Finding a crystal with a chosen surface energy among films with (110) faces

Which of 8 films with (110) faces has a surface energy of 0.658 J/m², within 0.100 J/m²? We calculate the surface energy for one candidate at a time. Each run uses LDA in SIESTA 5.4.2. The table below lists the mean nearest-neighbour distance of each candidate from earlier calculations.

\begin{tabular}{lrrr}
\hline
candidate & crystal structure & film & mean nearest-neighbour distance (Å) \\
\hline
AlCo(110) & CsCl type & 5.9 Å & 2.3910 \\
MgZnO2(110) & P4/mmm & 8.5 Å & 2.0859 \\
ZrTiSi2(110) & Pmn2\_1 & 9.7 Å & 2.4918 \\
NbO(110) & Pm-3m & 4.0 Å & 1.9829 \\
FeSi2(110) & fluorite & 7.6 Å & 2.3010 \\
HfN(110) & rock salt & 11.3 Å & 2.1741 \\
Na2Te(110) & antifluorite & 10.2 Å & 3.0164 \\
MgCdAg2(110) & Heusler & 9.3 Å & 2.8015 \\
\hline
\end{tabular}

We know something about films with (110) faces from earlier results. When their mean nearest-neighbour distance rises, their surface energy mostly falls. So a candidate with a larger mean nearest-neighbour distance likely has a lower surface energy. We start with NbO(110). The result is 3.270 J/m². The result is above the target. The next candidate should have a larger mean nearest-neighbour distance. We take MgCdAg2(110), whose mean nearest-neighbour distance is 2.8015 Å. It gives 1.209 J/m². This is too high. So we pick a crystal with a larger mean nearest-neighbour distance: Na2Te(110), with 3.0164 Å. It gives 0.371 J/m². The search ends here without a match. Based on the results so far and the rule that guided the search, the wanted crystal should have a mean nearest-neighbour distance between 2.8015 Å and 3.0164 Å. None of the untried candidates has a mean nearest-neighbour distance in that range. The closest result was that of Na2Te(110), with 0.371 J/m². The search took three runs in total.